**Selecting from films with (11-20) faces by electron affinity**

Task: among 12 films with (11-20) faces, find one whose electron affinity is 4.762 eV, within 0.070 eV. The electron affinity comes from WC calculations in SIESTA, done one at a time. The crystal structures were relaxed beforehand with PBE. The table below gives the band gap of every candidate, taken from earlier calculations.

```
candidate	crystal structure	film	band gap (eV)
HgSnCO(11-20)	R3m	14.5 Å	0.2
GaAlP2(11-20)	R3m	9.7 Å	1.0
AlGa2P3(11-20)	P3m1	5.8 Å	0.5
Si5Ge(11-20)	P3m1	5.9 Å, H-capped	1.4
AlBSbAs(11-20)	R3m	3.9 Å	1.2
Mg3HgSeS3(11-20)	P3m1	10.3 Å	2.0
SiGe3Sn2(11-20)	P3m1	8.5 Å, H-capped	0.8
Al2In3As2P3(11-20)	R3m	4.1 Å	1.9
AlInBAs3(11-20)	P3m1	5.9 Å	0.3
Zn5Te3Se2(11-20)	R3m	8.5 Å	1.9
Mg3ZnO4(11-20)	P3m1	6.6 Å	2.5
LaYO3(11-20)	P3m1	5.7 Å	3.1
```

For films with (11-20) faces, earlier results show that the electron affinity is mostly smaller where the band gap is larger. This helps in choosing which candidate to try.

1. LaYO3(11-20) is calculated first. The result is 0.595 eV.
2. That is too low, so the next candidate has a smaller band gap: HgSnCO(11-20), with 0.2 eV. It gives 4.755 eV.

That settles it: this is the crystal that was looked for.